Question: at which share of Pb replaced by Sn does the volume per atom of Pb4SeS3 (Pm-3m) reach 26.84 Å³, within 0.10 Å³? We answer this with PBE calculations in VASP 6.6.1. Runs can be done at 0, 25, 50, 75 and 100 % and nowhere else. Any answer has to come from one of these settings.

Starting point: 0 %. This gives 27.93 Å³. Run one sat at the edge of the available settings. The value it gave was too high. So the search can only move one way from here. Next up is 25 %, which gives 27.45 Å³. A straight line through the last two points hits the target near 57 %. Running at 50 %, the closest setting, gives 26.89 Å³. This value is close enough to the target of 26.84 Å³. The search took three runs.